# A target minimum direct gap among crystals that contain lead

Using GPAW with local orbitals with LDA, we calculate the minimum direct gap of 12 crystals that contain lead one at a time until one comes within 0.06 eV of 0.73 eV. Before these calculations, all structures were relaxed with rev-vdW-DF2. Each candidate's mean atomic mass is known in advance, as the following table shows.

\begin{tabular}{lr}
\hline
candidate & mean atomic mass (u) \\
\hline
GePbPBr (Pmn2\_1) & 98 \\
SnPbO3 (P4mm) & 75 \\
Ge2Pb2TeSe3 (Pm) & 116 \\
PbZrO3 (P4mm) & 69 \\
Pb4TeSe3 (P4mm) & 149 \\
ZnPbSeS (P3m1) & 96 \\
SnPbO2 (P4mm) & 89 \\
ZnPbNCl (P3m1) & 81 \\
Pb4Te2SeS (Pm) & 149 \\
SiPbSbAs (R3m) & 108 \\
PbSe (Cmcm) & 143 \\
BePbSeS (P3m1) & 82 \\
\hline
\end{tabular}

Earlier results for crystals that contain lead show that those with a higher mean atomic mass mostly have a smaller minimum direct gap, which helps guide the choice here.

We begin with GePbPBr, whose minimum direct gap comes out as 0.97 eV.

Too high, so a higher mean atomic mass is called for. The next choice is SiPbSbAs, at 108 u, and it yields 0.69 eV.

It therefore matches the target of 0.73 eV, and the search is complete.